### Finding the share of Ba replaced by Sr that gives Ba2S3 (I4_1md) the density we want

We run UPET 0.3.1 with PET-OMat-S+D3(BJ) on Ba2S3 (I4_1md) and change the share of Ba replaced by Sr until the density lands on 3.71 g/cm³, within 0.03 g/cm³. Here the calculations cover 0, 25, 50, 75 and 100 % and no other settings.

The first run, at 25 %, gives 4.20 g/cm³. That is too high, and one run doesn't tell us which way to go, so we try 75 % next, which gives 3.84 g/cm³. Fitting a straight line to the last two results, we land at roughly 93 %. The closest setting is 100 %, and there we get 3.70 g/cm³. That is within the tolerance, so we stop here after three runs.